Choosing share of Se replaced by S to set the density of BeSe (zinc blende)

At which share of Se replaced by S does the density of BeSe (zinc blende) reach 2.568 g/cm³, within 0.100 g/cm³? I answer this with LAK calculations in VASP. The settings I can compute are limited to 0, 25, 50, 75 and 100 %.

Starting at 25 %, I get 3.765 g/cm³. Too high so far. I probe 0 % to see which way the value moves, and obtain 4.154 g/cm³. The last step went the wrong way, so I try 50 %, on the other side. It gives 3.334 g/cm³. The linear estimate from the last two runs is about 97 %. I run the closest setting, 100 %, and get 2.330 g/cm³. Runs at 50 % and 100 % enclose the target, so I go to 75 %. It gives 2.857 g/cm³. I stop here without a hit. The target, 2.568 g/cm³, falls between the results for the adjacent settings 75 % and 100 %, and neither result is close enough. I record 100 % as the closest, with 2.330 g/cm³, and a linear estimate of about 89 % for the point where 2.568 g/cm³ would be reached.